For GaHgSn2O6 (R3), the aim was to find the biaxial strain in the (0001) plane at which the density came to 8.01 g/cm³, to within 0.01 g/cm³. This was done by calculations with PBEsol, using VASP. No settings other than 0, +1, +2 and +3 % could be used for the runs.

At 0 %, the first calculation yielded 8.08 g/cm³. The value obtained so far was too high. Since stretching a crystal usually lowers its density, the next run used +1 %, which gave 8.01 g/cm³. This lay within the tolerance of the target, and the search ended there after two runs.